## Finding the strain along [001] under uniaxial stress that gives NiPtGe (Pm) a chosen mean nearest-neighbour distance

Calculations with SevenNet-0 in SevenNet 0.13.0 are used to find at which strain along [001] under uniaxial stress the mean nearest-neighbour distance of NiPtGe (Pm) equals 2.4141 Å, within 0.0004 Å. Calculations are available only at -2, -1, 0 and +1 %.

Starting at 0 %, the result is 2.4125 Å.

The value found up to this point is too low. Stretching a crystal usually moves its atoms apart, so the search moves to +1 %, where the result is 2.4143 Å.

That is close enough to the target of 2.4141 Å, and the search stops here.

Between the runs, a value of exactly 2.4141 Å would lie at roughly +0.89 %.